I looked for the biaxial strain in the (001) plane at which Mg4ZrSnO8 (P2/m) has a density of 4.580 g/cm³, within 0.010 g/cm³. The runs used PBEsol in VASP. The calculations can only be done at 0, +1.5, +3 and +4.5 %, so those are the values to pick from.

The starting point was +1.5 %, which gave 4.488 g/cm³. The value so far is too low. We know that stretching a crystal usually lowers its density. So I tried 0 % next. It gives 4.577 g/cm³. This lies within the tolerance of the target. The search took two runs.